Screening of crystals that contain indium for a set minimum optical phonon frequency

PBEsol calculations in VASP are run one candidate at a time to find which of 13 crystals that contain indium has a minimum optical phonon frequency of 16 cm⁻¹, within 4 cm⁻¹. For the candidates, earlier calculations provide the bulk modulus listed here.

| candidate | structure | bulk modulus (GPa) |
|---|---|---|
| InCuSeS | Pmm2 | 69.53 |
| AlGa2In3Sb6 | C222 | 46.73 |
| InAgSn | P3m1 | 60.86 |
| Ga3InSb4 | P3m1 | 48.12 |
| In2Ir | P4/mmm | 113.18 |
| Sc2InCuO4 | P-6m2 | 133.57 |
| AlIn2P3 | I-4m2 | 73.16 |
| Al2InAs3 | Imm2 | 66.58 |
| Al3InN4 | Pm | 182.25 |
| ScInCu2 | Heusler | 110.86 |
| Ga2InBi2As | I-4m2 | 45.38 |
| In4Sb3N | P-43m | 53.59 |
| Lu2InN3 | I4/mmm | 188.17 |

Among crystals that contain indium, a higher bulk modulus has mostly gone with a higher minimum optical phonon frequency in earlier results. The search uses this as a guide.

For the first candidate, In2Ir, the result is 89 cm⁻¹.

Ga2InBi2As follows, as its bulk modulus of 45.38 GPa is lower and the last result was too high. The result is 16 cm⁻¹.

The search is complete, since this crystal's result is within the tolerance.